Looking for the thickness of a film with (100) faces that gives BaAl4 (I4/mmm) a density of states near the Fermi level of 0.36 states/eV per atom (within 0.01 states/eV per atom). Using PBEsol in GPAW. Settings are limited to 6.8, 9, 11.3 and 13.6 Å. Other values cannot be run.

First run at 9 Å: 0.49 states/eV per atom. Over the target. A second setting is needed, 13.6 Å. Result is 0.36 states/eV per atom. This meets the target of 0.36 states/eV per atom. Done after two runs.